Using UPET with PET-OMat-S+D3(BJ), candidates from 16 crystals that contain yttrium are calculated one by one until the mean nearest-neighbour distance matches 1.9921 Å within 0.0400 Å.

Each candidate's mean atomic mass is given below. It does not need to be calculated:

```
candidate  structure  mean atomic mass (u)
YSc2Ga3N6         Cm                  39.3
Y2ScGaN4        C2/m                  43.6
Y2SeO2         P-3m1                  57.8
YScB2S6          R-3                  34.8
Y3Sc4N7         C2/m                  38.9
Y4Sb2Se3       P-43m                  92.9
YAlGa2N4          Pm                  38.9
LaYCl6           P-6                  55.1
LaYO3           P3m1                  55.2
YInN2           R-3m                  57.9
YF3            P-3m1                  36.5
YTaBr8            P2                  90.9
LiYS2O8         Amm2                  24.0
YAl2GaN4        P3m1                  33.6
Y2O3           P-3m1                  45.2
YSc2GaN4       I-4m2                  38.1
```

For crystals that contain yttrium, the mean atomic mass and the mean nearest-neighbour distance mostly rise together in earlier results, with a higher mean atomic mass going with a larger mean nearest-neighbour distance. The choice below follows this.

The search begins with Y3Sc4N7, whose mean nearest-neighbour distance is 2.2796 Å.

Since the result is too high, we pick a crystal with a lower mean atomic mass, namely LiYS2O8 (24.0 u), and get 1.6028 Å.

From a linear estimate based on the last two results, the target lies near a mean atomic mass of 32.6 u. We take YAl2GaN4 (33.6 u) and get 1.9467 Å.

Next, a linear estimate from the last two results gives a mean atomic mass of about 34.9 u, so YScB2S6 (34.8 u) is calculated. It gives 1.9787 Å.

Since the result lies within the tolerance, the search is over and this crystal is the one sought.